Among 10 crystals of space group R3m, the aim is to find a crystal with a minimum direct gap of 3.02 eV, within 0.10 eV. The calculations use SCAN in VASP and treat one candidate at a time.

Earlier calculations provide the mean nearest-neighbour distance for every candidate, as listed in the table.

```
candidate,mean nearest-neighbour distance (Å)
AlBAs2,2.180
Ga2AsP,2.383
ZnAlPS,2.312
AlBN2,1.640
Mg2Cd2Te3Se,2.719
Tl3AsSe3,2.717
NaAsCO,1.759
B5As2P3,1.978
YAlO3,1.925
AlBP2,2.078
```

Since earlier results for crystals of space group R3m show that those with a larger mean nearest-neighbour distance mostly have a smaller minimum direct gap, the mean nearest-neighbour distance of each candidate offered a guide to where its minimum direct gap would lie.

The first result is that of AlBN2: 4.59 eV.

The result lies above the target. The next candidate therefore has a larger mean nearest-neighbour distance: AlBP2, at 2.078 Å, which gives 1.92 eV.

According to a straight line through the last two results, a mean nearest-neighbour distance of about 1.898 Å should meet the target. The closest of the remaining crystals is YAlO3, with 1.925 Å, which gives 4.66 eV.

A straight line through the last two results puts the target at a mean nearest-neighbour distance of about 2.017 Å. Of the candidates left, B5As2P3 comes nearest (1.978 Å), and it gives 2.96 eV.

This is the crystal sought, since its result meets the target of 3.02 eV.